## Finding a target electron affinity in films that contain nitrogen

This search covers 9 films that contain nitrogen. The target is an electron affinity of 2.406 eV, within 0.070 eV, and each candidate gets its own HSE06@PBE run in GPAW. Before the calculations, the structures were relaxed with PBE. For each candidate, the band gap is known from earlier calculations:

```
candidate,crystal structure,film,band gap (eV)
GaInN2(100),Pmn2_1,10.2 Å,1.6
MgSiN2(010),Pna2_1,13.0 Å,4.2
Al2GaP2N(100),I-4m2,3.7 Å,2.3
Si2N2O(010),Cmc2_1,8.3 Å,4.4
Si2CN4(100),Aea2,5.5 Å,4.9
Mg2ZnSi3N6(010),Cm,4.6 Å,2.3
BN(110),zinc blende,16.7 Å,4.0
MgGeN2(11-20),P3m1,8.1 Å,1.9
TaNO(010),P2_1/c,10.1 Å,1.7
```

For films that contain nitrogen, those with a larger band gap mostly have a smaller electron affinity. We use this to choose the next candidate.

We start with MgGeN2(11-20), which gives 3.985 eV. Above target. Si2N2O(010) has a larger band gap, 4.4 eV, and gives 3.078 eV. Too high. Next is Si2CN4(100), whose band gap is larger, at 4.9 eV. The result is 2.362 eV. That matches 2.406 eV. The search ends after three runs.